### Determination of the biaxial strain in the (010) plane that gives NbW2MoS8 (Pmm2) a specified mean nearest-neighbour distance

The question considered here is the biaxial strain in the (010) plane at which NbW2MoS8 (Pmm2) attains a mean nearest-neighbour distance of 2.4240 Å, with a tolerance of 0.0010 Å. Calculations with GFN1-xTB, carried out in tblite, are used to answer it. Calculations are available only at -2, -1, 0, +1 and +2 %.

At 0 %, the starting point, the calculation gives 2.4125 Å. Stretching a crystal usually moves its atoms apart, as is known. As the value so far is too low, the search continues with +1 %, which produces 2.4179 Å. On a linear estimate from the last two points, the target would be met at about +2.1 %. A run at +2 %, the nearest setting available, gives 2.4237 Å. With this result inside the tolerance, the search is complete after three runs.